Finding the biaxial strain in the (001) plane that gives Zr3HfO8 (P-4m2) a target minimum direct gap

For Zr3HfO8 (P-4m2), find the biaxial strain in the (001) plane that gives a minimum direct gap of 4.02 eV, within 0.02 eV. Method AM05, program SIESTA 5.4.2. All structures had been relaxed with PBE before these calculations. Runs are possible only at -4.5, -3, -1.5 and 0 %.

Start at 0 %, giving 3.98 eV. With the first run at an end of the range and its value too low, only one direction is left. Running -1.5 % gives 4.09 eV. -1.5 % and 0 % are neighbouring settings, and the target of 4.02 eV falls between their results, yet neither result is within tolerance. The search ends without a match. The closest result is 3.98 eV, for 0 %. Linear interpolation puts the target at about -0.5 %.